For AlGaInP3 (P3m1), we search for the biaxial strain in the (0001) plane that gives a density of 3.79 g/cm³ within 0.01 g/cm³, calculating each setting with PBEsol in CP2K. Keep in mind that calculations are available only at -2, -1, 0, +1 and +2 %, so the answer has to be one of these settings.

We start at −1 % and obtain 3.85 g/cm³.

So far the result is too high. Recall that stretching a crystal usually lowers its density. Following that, we try 0 % next and obtain 3.79 g/cm³. This meets the target of 3.79 g/cm³ within the tolerance, so no further runs are needed.